Which of 9 lead-doped crystals that contain aluminium has a substitution energy of 0.893 eV, within 0.100 eV? The substitution energy is calculated for one candidate at a time with r2SCAN+rVV10 in the unnamed plane-wave code.

Earlier calculations give the following values of distance to the site's neighbours for the candidates.

| candidate | crystal structure | defect | mean distance to neighbours (Å) |
|---|---|---|---|
| Al2GaInTeSe3 | – | Pb-doped, sheet, cell of 32 atoms | 2.8199 |
| Li5Al4 | C2/m | Pb-doped, cell of 72 atoms | 3.0034 |
| LaYAl2O6 | R32 | Pb-doped, cell of 40 atoms | 2.2131 |
| AlIn3P4 | P-42m | Pb-doped, −2.4% biaxial strain in the (001) plane, cell of 32 atoms | 2.6842 |
| MnAl12 | Im-3 | Pb-doped, cell of 26 atoms | 2.9010 |
| AlAgO2 | P6_3/mmc | Pb-doped, cell of 32 atoms | 2.2929 |
| Al2In3N5 | R3m | Pb-doped, cell of 40 atoms | 2.2311 |
| CaAl2 | cubic Laves | Pb-doped, cell of 48 atoms | 2.9488 |
| Al4Ga2Sb5As | P3m1 | Pb-doped, cell of 48 atoms | 2.8958 |

Guiding the choice is a trend seen in earlier results for lead-doped crystals that contain aluminium: a larger distance to the site's neighbours mostly goes with a lower substitution energy.

The search begins with Pb-doped Al2GaInTeSe3, which gives 1.962 eV. This is too high, so a crystal with a larger distance to the site's neighbours comes next: Pb-doped MnAl12, whose distance to the site's neighbours is 2.9010 Å. It gives 1.593 eV. For Pb-doped Li5Al4, chosen for its larger distance to the site's neighbours of 3.0034 Å after a result that was too high, the calculation gives -0.115 eV. Next is Pb-doped CaAl2, with a distance to the site's neighbours of 2.9488 Å, closest among the remaining candidates to the estimate of 2.9430 Å from a straight line through the last two results. It gives 0.223 eV. For a target of 0.893 eV, the expected distance to the site's neighbours range is 2.9010 Å to 2.9488 Å, given the results so far and the rule that steered the search. Among the candidates not yet tried, none lies in it. The closest computed value is 0.223 eV, belonging to Pb-doped CaAl2.